Which of 13 single layers that contain sulfur has a minimum direct gap of 2.8 eV, within 0.1 eV? To find out, the minimum direct gap is calculated with r2SCAN in GPAW, one candidate at a time.

Each candidate's mean nearest-neighbour distance has been calculated before, and those values are collected below.

<table>
<tr><th>candidate</th><th>mean nearest-neighbour distance (Å)</th></tr>
<tr><td>Ga3Se2S</td><td>2.413</td></tr>
<tr><td>Sc2Sn2S5</td><td>2.685</td></tr>
<tr><td>GaSBr</td><td>2.453</td></tr>
<tr><td>BiSbS3</td><td>2.739</td></tr>
<tr><td>ScGe2SbS5</td><td>2.631</td></tr>
<tr><td>W2SeS3</td><td>2.427</td></tr>
<tr><td>ZnSnS2</td><td>2.421</td></tr>
<tr><td>Sc2Pb2S5</td><td>2.712</td></tr>
<tr><td>CdSnS2</td><td>2.492</td></tr>
<tr><td>Ga2SeS</td><td>2.405</td></tr>
<tr><td>Sc2Ge2S5</td><td>2.594</td></tr>
<tr><td>Ge2Bi2S5</td><td>2.718</td></tr>
<tr><td>Ge2Se3S</td><td>2.487</td></tr>
</table>

Earlier results for single layers that contain sulfur offer a useful guide: among them, a larger mean nearest-neighbour distance mostly goes with a smaller minimum direct gap. That pattern shapes the choice of which candidate to try.

1. To start with, Ge2Bi2S5 is calculated and gives 1.0 eV.
2. The result falls short, which calls for a crystal with a smaller mean nearest-neighbour distance. The choice falls on Ga2SeS, at 2.405 Å, and the calculation gives 2.8 eV.

That is within the tolerance, so this crystal is the one the search was looking for, found after two runs.